### Looking among crystals that contain cadmium for a given effective electron mass

We want to find, among 13 crystals that contain cadmium, a crystal whose effective electron mass is 0.60 mₑ, allowing 0.02 mₑ. The effective electron mass is calculated for one candidate after another with WC in GPAW. For the structures themselves we relied on a previous relaxation with PBEsol.

Earlier calculations give the band gap of each candidate, as listed below.

| candidate | band gap (eV) |
|---|---|
| MgCd3Sn4O8 (P3m1) | 0.39 |
| Zn2Cd4Te3S3 (C2) | 0.54 |
| ZnBe2Cd3Se6 (P1) | 1.23 |
| Cd2HgS3 (P3m1) | 0.31 |
| Cd4HgS5 (Imm2) | 0.62 |
| ZnCd2Te3 (C2) | 0.76 |
| ZnCd2Te2Se (I-4m2) | 0.57 |
| K6ZnCdH10 (I-42m) | 3.48 |
| ZnGa4CdO8 (F-43m) | 1.98 |
| Cd2SeS (R3m) | 0.56 |
| CdP2O6 (C2/m) | 3.03 |
| Cd3Cu2P10 (R3m) | 0.84 |
| MgCd2S3 (P3m1) | 1.46 |

Among crystals that contain cadmium, a larger band gap has mostly gone with a larger effective electron mass in earlier results. We use this to decide which candidate to try.

1. We start with ZnCd2Te3, which gives 0.06 mₑ.
2. Too low. The next candidate, K6ZnCdH10, has a larger band gap of 3.48 eV and gives 0.60 mₑ.

So this is the crystal in question, and no further candidates need to be checked.